Screening crystals that contain germanium for a given band gap

Which of 15 crystals that contain germanium has a band gap of 2.257 eV, within 0.070 eV? We compute the band gap one candidate at a time with PBEsol in SIESTA 5.4.2. All crystal structures had been relaxed with HSE06 before these calculations.

The mean atomic mass is already known for all candidates:

| candidate | structure | mean atomic mass (u) |
|---|---|---|
| CdAg2GeS4 | Pmn2_1 | 66.1 |
| ZnCu2GeS4 | Ama2 | 49.2 |
| ZnCu2GeS4 | P1 | 49.2 |
| Nb4Co4Si3Ge | P-43m | 63.7 |
| GeSiC2 | Cm | 31.2 |
| Ge3N4 | P6_3/m | 39.1 |
| Si3GeC2 | Cmc2_1 | 30.2 |
| Ge3PbTe4 | R3m | 116.9 |
| NbCoGe | half-Heusler | 74.8 |
| Ge3PbTe4 | Pm | 116.9 |
| Ca2GeO4 | I4/mmm | 31.0 |
| Ge3PbTe4 | Cm | 116.9 |
| ZnCu2GeS4 | I-42m | 49.2 |
| Ge2Bi2O7 | Fd-3m | 61.4 |
| Nb4Co4SiGe3 | P-43m | 71.1 |

The choice is guided by earlier results for crystals that contain germanium: where the mean atomic mass is higher, the band gap is mostly smaller. For Ca2GeO4, the first candidate, the result is 3.107 eV. Too high. Next is Nb4Co4Si3Ge, with the higher mean atomic mass of 63.7 u, giving 0.816 eV. From a straight line through the last two points, the mean atomic mass should be near 43.1 u. We choose Ge3N4, with 39.1 u, and obtain 2.277 eV. The result is within tolerance, so this is the crystal sought, and the search ends after three runs.